Searching single layers for a target electron affinity

We calculate the electron affinity of 11 single layers one by one with PBEsol+SOC in GPAW until one reaches 3.700 eV within 0.100 eV. We use crystal structures that were relaxed beforehand with PBEsol.

The following table shows the band gap of each candidate, taken from earlier calculations.

```
candidate  band gap (eV)
ZrF2                1.54
Zr3Cl4F2            1.10
AlBAs2              1.44
Zr3Cl2F4            1.26
AlBP2               1.63
HfSnS4              0.18
AlGaPBr             0.42
AlBSb2              0.67
Al2PBr              0.45
ZrCl2               0.98
Ti2SeS3             0.32
```

Earlier results establish a rule that holds for single layers: as the band gap rises, the electron affinity mostly falls. This rule steers the search.

1. For the first candidate, Al2PBr, the calculation yields 4.359 eV.
2. The result is too high. A larger band gap points to AlBSb2, with 0.67 eV, and the calculation gives 4.204 eV.
3. A linear estimate from the last two results places the target near a band gap of 1.39 eV. The nearest remaining candidate is AlBAs2 (1.44 eV), which yields 3.717 eV.

The value lies within the tolerance, so this is the crystal in question and no further candidates need checking.